The question here is at which pressure the minimum direct gap of LaAlO3 (R-3c) reaches 5.90 eV, within 0.01 eV. We'll answer it with HSE06@PBE calculations in GPAW 26.7.0. All structures had already been relaxed with PBEsol before these calculations. We can only run it at 0, 1.5, 3 and 4.5 GPa, so those are the settings to pick from.

At 0 GPa, the result is 5.99 eV.

Too high on the first try, and that was at the end of the range, so there is nothing further in that direction. We go to 3 GPa, which comes out at 5.92 eV.

From a straight line through the last two runs, the target should be around 3.9 GPa. We run at 4.5 GPa, the nearest available setting, and get 5.89 eV.

This result meets the target within the tolerance, and with three runs made, we're finished.